To find a crystal with an isotopically pure lattice thermal conductivity at 300 K of 53 W/(m K), within 2 W/(m K), candidates from a set of 9 crystals that contain gallium are calculated one by one. The calculations use r2SCAN in VASP. The table below lists the mean atomic mass of each candidate, which was known before the search began.

```
candidate,structure,mean atomic mass (u)
Ga4SbP3,P-43m,61.70
Ga4As3P,P-43m,66.83
Ga4BiAs3,P-43m,89.08
ScAl2Ga3N6,P-4m2,32.68
GaAlN2,I-42d,31.18
Ga4BiP3,P-43m,72.60
GaAlAs2,R3m,61.64
Ga4AsP3,P-43m,55.84
GaAlSb2,R3m,85.06
```

Among crystals that contain gallium, earlier results suggest that the isotopically pure lattice thermal conductivity at 300 K mostly falls as the mean atomic mass rises. The search uses this to choose the next candidate.

For the first candidate, GaAlN2, the calculation gives 102 W/(m K).

That is above the target. The next candidate therefore has a higher mean atomic mass: Ga4BiP3, at 72.60 u, which gives 20 W/(m K).

By a linear estimate from the last two results, the target corresponds to a mean atomic mass near 55.93 u. The closest remaining candidate is Ga4AsP3 (55.84 u), which yields 53 W/(m K).

It matches the target of 53 W/(m K), so the search ends here.